The task is to find, among 10 crystals of space group P4/mmm that contain oxygen, one with a Debye temperature of 686 K within 8 K. Candidates are calculated one by one with MACE-MPA-0+D3(BJ) in MACE 0.3.16.

The following table lists the mean nearest-neighbour distance for every candidate, taken from earlier calculations.

```
candidate,mean nearest-neighbour distance (Å)
CaHfAl2O6,1.968
HfAl2SnO6,1.984
CeHfO4,2.240
TiPbSeO2,2.267
Ba2ZrPbO6,2.294
Ba3Hf2SnO9,2.255
BaSr2Hf3O9,2.232
Ba2ZrSnO6,2.259
Ba3Zr2SnO9,2.269
NaTaSO2,2.239
```

For crystals of space group P4/mmm that contain oxygen, earlier results link a larger mean nearest-neighbour distance to a lower Debye temperature in most cases. The choice of the next candidate follows this trend.

First comes CeHfO4. Its Debye temperature is 425 K. The result is too low. A crystal with a smaller mean nearest-neighbour distance follows, CaHfAl2O6 at 1.968 Å, and gives 690 K. This crystal meets the target of 686 K within the tolerance and is the one that was looked for.